## The ionisation energy across films that contain fluorine: looking for a given value

Which of 11 films that contain fluorine has an ionisation energy of 6.7 eV, within 0.2 eV? To find out, I calculated the ionisation energy for one candidate at a time. I used PBE in VASP. For each candidate, the mean nearest-neighbour distance is already known from earlier work. The table shows these values.

| candidate | crystal structure | film | mean nearest-neighbour distance (Å) |
|---|---|---|---|
| RbF(001) | rock salt | 14.4 Å | 2.840 |
| CaZnF4(001) | I4_1/a | 8.4 Å | 2.005 |
| CsLaNF(11-20) | R3m | 3.9 Å | 2.430 |
| CsSbF6(11-20) | R-3 | 12.2 Å | 2.075 |
| BaSrF4(11-20) | R-3m | 6.4 Å | 2.519 |
| Na2BrF(110) | P4/mmm | 5.6 Å | 2.489 |
| BaClF(100) | P4/nmm | 8.9 Å | 2.762 |
| Cd3Br4F2(100) | I4/mmm | 16.2 Å | 2.459 |
| BaCdSbF(100) | P4/nmm | 9.3 Å | 2.724 |
| Mg3Br4F2(100) | I4/mmm | 3.9 Å | 2.257 |
| CsRbF2(11-20) | R-3m | 4.2 Å | 2.671 |

Earlier results for films that contain fluorine show a trend. Those with a larger mean nearest-neighbour distance mostly have a lower ionisation energy. We use this to guide the choice.

The search begins with RbF(001). Its ionisation energy is 5.7 eV.

Since the value is too low, the search moves to a smaller mean nearest-neighbour distance. The next candidate is BaCdSbF(100), with 2.724 Å. It gives 3.2 eV.

The result for BaCdSbF(100) moved away from the target, against the rule of thumb. So the mean nearest-neighbour distance is not all that counts. The search continues. Since the value is too low, the search moves to a smaller mean nearest-neighbour distance. The next candidate is Mg3Br4F2(100), with 2.257 Å. It gives 6.8 eV.

The result lies within the tolerance. This crystal is the answer, found after three runs.